It is to be determined which of 11 crystals of space group Pm that contain sulfur reaches a mean nearest-neighbour distance of 2.613 Å, with a tolerance of 0.010 Å. The calculations are run one candidate at a time in UPET, with PET-OMat-S.

The mean atomic mass is already known for each candidate and is listed below.

```
candidate    mean atomic mass (u)
MgCd3S4                     61.22
EuGa2Se2S2                  73.35
LiSbSeS                     59.93
AlGaInTe2S2                 75.84
FeGe3Te2SeS                 80.00
Cd4TeSeS2                   90.04
ZrCu2PbS4                   69.22
Fe2Sb2PS                    69.71
MgZn3S4                     43.59
MgHg3S4                     94.29
Sn4Pb2Se3S3                101.86
```

Earlier results for crystals of space group Pm that contain sulfur show that those with a higher mean atomic mass mostly have a larger mean nearest-neighbour distance. This was used to guide the choice of candidates.

The search is started with Sn4Pb2Se3S3. Its mean nearest-neighbour distance is found to be 2.897 Å.

Too high a value is found, so the search moves to a lower mean atomic mass. For ZrCu2PbS4, with 69.22 u, 2.395 Å is obtained.

Fitting a straight line to the last two results gives a mean atomic mass of about 83.39 u. So FeGe3Te2SeS is next, at 80.00 u. Its result is 2.614 Å.

Since the result lies within the tolerance of the target, the search among the crystals is ended here, after three runs.